Using the unnamed code with r2SCAN+D3(BJ)-ATM, we search for the biaxial strain in the (100) plane that gives TiCu (P4/nmm) a density of 6.511 g/cm³, accepting any result within 0.010 g/cm³ of this value. Within the present set of calculations, the setting can take only the values -2.4, -1.2, 0, +1.2 and +2.4 %, and values in between are not accessible.

A first calculation at 0 % gives a value of 6.642 g/cm³. As the current result is too high and stretching a crystal usually lowers its density, the search continues on the side this indicates, with +1.2 %. That run gives 6.578 g/cm³. Drawing a straight line through the two most recent results, we estimate that the target is reached near +2.5 %. We therefore run at +2.4 %, the closest available setting, and obtain 6.517 g/cm³. The result therefore agrees with the target of 6.511 g/cm³ within the tolerance, and no further runs are needed.